We have 15 crystals of three elements. We want one with a band gap of 5.36 eV, give or take 0.20 eV. Each candidate is calculated separately with GLLB-SC in GPAW. Before these calculations, the structures were relaxed. The method used for that step was PBE.

Before starting, look at the mean atomic mass. The table gives it for all candidates.

```
candidate,structure,mean atomic mass (u)
Cd2TeSe,P-4m2,107.8
ScAl2N3,Cm,23.5
HfSnO4,P-42_1m,60.2
Al4Sb3As,Amm2,68.5
ScGaN2,Pna2_1,35.7
ZnAl2Se4,I-4,62.2
MgCdS2,R3m,50.2
NaNbO3,R3c,32.8
Cs2TeSe2,Cmc2_1,110.3
InAlN2,Pmc2_1,42.5
Ta2ZnO6,P4_2/mnm,58.1
CaPbTe2,P4/mmm,125.6
MgGa2O4,spinel,32.5
SrSnSe2,Imma,91.1
Ba2PbO4,I4/mmm,78.0
```

Earlier results for crystals of three elements show a trend. Those with a higher mean atomic mass mostly have a smaller band gap. We use this to guide our choice.

The search starts at Cs2TeSe2. There the band gap is 1.78 eV. The result is below what we want. We turn to InAlN2, which has a lower mean atomic mass of 42.5 u. Its calculation gives 2.41 eV. The value lies below the target. The next candidate should have a lower mean atomic mass. ScAl2N3 has 23.5 u, and it gives 5.85 eV. A linear estimate from the last two results places the target near a mean atomic mass of 26.2 u. The closest remaining candidate is MgGa2O4, at 32.5 u, giving 5.75 eV. The target is lower than this. We move to a crystal with a higher mean atomic mass. That is ScGaN2, at 35.7 u. The result is 5.22 eV. This is the crystal we were looking for. The search stops here.